# Searching crystals of space group I-42m for a chosen formation energy

We want to find, among 12 crystals of space group I-42m, a crystal whose formation energy is −1.3258 eV/atom, allowing 0.1000 eV/atom. The formation energy is calculated for one candidate after another with PBE in CP2K. The table below gives the mean nearest-neighbour distance of the candidates, as found in earlier calculations.

| candidate | mean nearest-neighbour distance (Å) |
|---|---|
| Zr2HfTiSe8 | 2.5942 |
| ZrHf2TiS8 | 2.4422 |
| ZnCu2GeSe4 | 2.4465 |
| Li3BiTe4 | 2.7451 |
| BaHf2PbO6 | 2.2361 |
| CsYSn2O6 | 2.2347 |
| ZrHf2TiO8 | 1.9785 |
| ZrHf2TiSe8 | 2.5827 |
| Li2Cu2WS4 | 2.3493 |
| ZrZnCu2Se4 | 2.4794 |
| Na3NbO8 | 1.7817 |
| Li3SbTe4 | 2.7352 |

We are guided by earlier results for crystals of space group I-42m, in which those with a larger mean nearest-neighbour distance mostly show a higher formation energy.

Our first choice is CsYSn2O6. The result is −1.7341 eV/atom. Too low. The next candidate, ZrHf2TiS8, has a larger mean nearest-neighbour distance of 2.4422 Å and gives −1.3115 eV/atom. This is the crystal we were looking for, and the search ends here.